# Picking from crystals that contain selenium by effective hole mass

I look for an effective hole mass of 0.291 mₑ, within 0.010 mₑ, among 12 crystals that contain selenium. The calculations are done with WC in GPAW 26.7.0, one crystal at a time. Here is the band gap of each candidate, as found in earlier calculations.

| candidate | structure | band gap (eV) |
|---|---|---|
| Ca2MgSe3 | P-3m1 | 2.1 |
| SrSe | CsCl type | 1.2 |
| LiGaSe2 | I-42d | 2.1 |
| Li2Ga2Se3S | C2 | 2.2 |
| ScPSe2S2 | C2 | 0.8 |
| CdCu2SiSe4 | I-42m | 0.3 |
| BaSe | CsCl type | 1.0 |
| Zn3CdSe3S | R3m | 1.1 |
| MgZnCdSe3 | P3m1 | 0.9 |
| GeSe2 | I-42d | 1.2 |
| CaSe | CsCl type | 0.7 |
| InCu2BSe4 | I-4 | 0.6 |

Among crystals that contain selenium, a larger band gap has mostly gone with a larger effective hole mass in earlier results, so I let that steer the search.

The first candidate is CdCu2SiSe4. It gives 0.146 mₑ. That is too low, so I turn to a crystal with a larger band gap: CaSe, at 0.7 eV. It gives 0.292 mₑ. The result lies within the tolerance of the target, which makes this the crystal I wanted.